To find the pressure that gives ZrRu (CsCl type) a density of 9.47 g/cm³ (within 0.04 g/cm³), I ran a series of r2SCAN calculations in VASP. Of all the settings one might want, only 0, 2, 4 and 8 GPa can actually be computed.

A first run at 8 GPa comes out at 9.57 g/cm³. The value so far is too high. Since pressure raises the density, the next setting to try is 2 GPa, which gives 9.30 g/cm³. A straight line through the last two runs reaches the target at about 5.8 GPa. The nearest available setting is 4 GPa, which gives 9.39 g/cm³. Between the neighbouring settings 4 GPa and 8 GPa the result passes through 9.47 g/cm³, but neither run lands within tolerance, so no setting qualifies. The nearest is 4 GPa, giving 9.39 g/cm³. A linear estimate between the two places the target near 5.8 GPa.